The question here is at which biaxial strain in the (11-20) plane the strain normal to the plane of Sr2LaRuO6 (R-3) reaches −2.9 %, within 0.3 %. We answer it with MACE-MPA-0 calculations in MACE 0.3.16. Calculations are possible at -3, -1.5, +1.5 and +3 %, and at no other settings.

Our first setting is +1.5 %, which gives −1.3 %. The result so far is too high. Since a crystal that is stretched in a plane usually gets thinner across it, the next run moves to +3 %, which gives −2.7 %. Since the value is within the tolerance, the workflow stops at this point.